Which of 16 sheets that contain selenium has an electron affinity of 6.0 eV, within 0.1 eV? To answer this, the electron affinity was calculated one candidate at a time using LAK in VASP. These calculations start from crystal structures which had been relaxed with PBEsol beforehand. From earlier calculations, the band gap is available for every candidate, as shown in the following table.

```
candidate      band gap (eV)
In8Te2Se5S               2.3
TaHgSeS2                 2.0
HgSbSeS2                 1.6
WMoTe2Se2                1.5
GeSnSe2S2                0.9
HgBiSeS2                 1.1
Hf2SnSe3S3               1.1
PtSnTeSeS2               0.6
GeSe                     1.1
Zr2Sn2Se5S3              0.4
HfSeS                    1.2
Sc2SeS2                  1.9
GeSnSe4                  0.7
Sn2SeS                   1.4
ZrHfSe4                  0.9
In2Sb6Te5Se6S            0.7
```

Earlier results for sheets that contain selenium show that those with a larger band gap mostly have a smaller electron affinity, and this trend was used to guide the choice of candidates.

Starting with In2Sb6Te5Se6S, the electron affinity comes out as 4.6 eV.

The result is too low, which points to a smaller band gap. The next candidate is therefore Zr2Sn2Se5S3, with a band gap of 0.4 eV, and it gives 6.0 eV.

This value is sufficiently close to the target, so this crystal is the one the search was aiming for.